From 15 films with (110) faces that contain germanium, a crystal is to be identified whose work function is 4.646 eV, within 0.060 eV. The work function is obtained one candidate at a time from PBEsol calculations in GPAW.

Earlier calculations give the following values of mean nearest-neighbour distance for the candidates.

| candidate | crystal structure | film | mean nearest-neighbour distance (Å) |
|---|---|---|---|
| ScTaGe4(110) | F222 | 6.6 Å | 2.56 |
| TiNbGe4(110) | F222 | 6.5 Å | 2.53 |
| ZrSiGe(110) | F222 | 8.9 Å | 2.63 |
| HfTiSi2Ge2(110) | F222 | 6.5 Å | 2.50 |
| FeCo2Ge(110) | Heusler | 6.0 Å | 2.40 |
| RuGe(110) | CsCl type | 12.7 Å | 2.55 |
| TiNbSi2Ge2(110) | F222 | 8.5 Å | 2.54 |
| Li2AgGe(110) | Heusler | 8.7 Å | 2.70 |
| BaGe5(110) | Imma | 4.2 Å | 2.63 |
| TiTaSi2Ge2(110) | F222 | 8.5 Å | 2.54 |
| CoPtSiGe(110) | P4mm | 4.6 Å | 2.33 |
| VWSi2Ge2(110) | P4/mmm | 6.8 Å | 2.53 |
| WSiGe(110) | I4mm | 9.2 Å | 2.55 |
| Al2Pt3Ge(110) | – | 13 Å, Ge at the surface | 2.60 |
| Li2CdGe(110) | Heusler | 9.0 Å | 2.79 |

The choice is guided by earlier results for films with (110) faces that contain germanium: where the mean nearest-neighbour distance is larger, the work function mostly takes a smaller value.

For BaGe5(110), the first candidate, the calculation gives 4.128 eV.

To raise the result, the search moves to a smaller mean nearest-neighbour distance: HfTiSi2Ge2(110), with 2.50 Å, gives 4.642 eV.

The search is thus complete: this crystal meets the requirement within the tolerance.